Locating the pressure at which Ta (bcc) reaches a target density of states near the Fermi level

We search for the pressure at which the density of states near the Fermi level of Ta (bcc) reaches 1.238 states/eV per atom within 0.005 states/eV per atom, using AM05 calculations in VASP 6.6.1. The available settings are limited to 0, 5, 10 and 20 GPa.

A first run at 5 GPa gives a value of 1.263 states/eV per atom. This is too high, and a single run does not show which way to go, so we add a run at 10 GPa. It gives 1.235 states/eV per atom. The result meets the target of 1.238 states/eV per atom within the tolerance, so the search stops after two runs.